Finding a target volume per atom among crystals of space group Cmmm

Among 12 crystals of space group Cmmm, a volume per atom of 38.618 Å³ (tolerance 1.000 Å³) is sought. Each candidate is calculated in turn with PBEsol+U using VASP. The following table gives the known mean atomic mass of every candidate.

| candidate | mean atomic mass (u) |
|---|---|
| SrY | 88.26 |
| CaCoF4 | 29.17 |
| VSnO4 | 38.94 |
| CdCoF4 | 41.22 |
| TaNbO4 | 56.31 |
| ZnCoF4 | 33.38 |
| HfSnO4 | 60.20 |
| VRuO4 | 36.00 |
| Zr3HfO8 | 48.35 |
| ScWO4 | 48.80 |
| NbMoO4 | 42.14 |
| SrEu | 119.79 |

For crystals of space group Cmmm, previous results link a higher mean atomic mass to a larger volume per atom in most cases, which informs the next choice.

Starting with CaCoF4 gives a volume per atom of 13.420 Å³. To bring the value up, SrY is taken next, with a higher mean atomic mass of 88.26 u. It gives 38.115 Å³. This is the crystal that was looked for, after two runs.